**Al3Ga3SbAs5 (P3m1): locating a target mean nearest-neighbour distance as a function of biaxial strain in the (10-10) plane**

The biaxial strain in the (10-10) plane at which the mean nearest-neighbour distance of Al3Ga3SbAs5 (P3m1) reaches 2.4834 Å, within 0.0030 Å, is determined from SevenNet-l3i5 calculations performed with SevenNet. Runs could be performed at -3, -1.5, 0, +1.5 and +3 % only.

At 0 %, a value of 2.5045 Å is obtained.

−3 % was tried next, because the value so far was too high and stretching a crystal usually moves its atoms apart. It gave 2.4670 Å.

The target is estimated at roughly −1.7 % by a straight line through the last two points. The calculation is performed at the nearest available setting, −1.5 %, giving 2.4850 Å.

This result is within the tolerance, so the search was concluded.